The aim is to find the biaxial strain in the (001) plane at which the band gap of BaTi2PbO6 (P4/mmm) equals 1.841 eV to within 0.005 eV. Calculations were performed with PBEsol in VASP. Calculations are available only at -2.25, -1.5, -0.75 and 0 %.

At -0.75 %, the first calculation yields 1.828 eV.

The result lies below the target. A second run at 0 %, needed to establish the direction, gives 1.851 eV.

The results at the neighbouring settings -0.75 % and 0 % enclose the target of 1.841 eV, and both miss it by more than the tolerance. The closest value, 1.851 eV, belongs to 0 %. Linear interpolation places the target near -0.33 %.